This workflow searches 10 crystals of space group P2_1/m that contain selenium for a minimum direct gap of 0.597 eV, accepting results within 0.070 eV. Each candidate is calculated in turn with rev-vdW-DF2 in VASP.

The candidates and their mean nearest-neighbour distance, as found in earlier calculations, are as follows.

```
candidate  mean nearest-neighbour distance (Å)
Mo2Te3Se                                 2.681
WMoSe3S                                  2.476
PbSeO3                                   1.892
Sn2Se3S                                  2.679
Pb3SeO6                                  1.974
W2SeS3                                   2.436
Pb2TeSe                                  3.124
WMoTe3Se                                 2.640
PdSeO3                                   1.810
HfPtSe4                                  2.577
```

For crystals of space group P2_1/m that contain selenium, earlier calculations indicate that a smaller minimum direct gap mostly accompanies a larger mean nearest-neighbour distance. The candidates are ranked accordingly. We begin with PbSeO3, which gives 2.873 eV. Too high. The next choice is Pb2TeSe, whose mean nearest-neighbour distance of 3.124 Å is larger, and it yields 0.562 eV. That matches the target within the tolerance, and the search stops.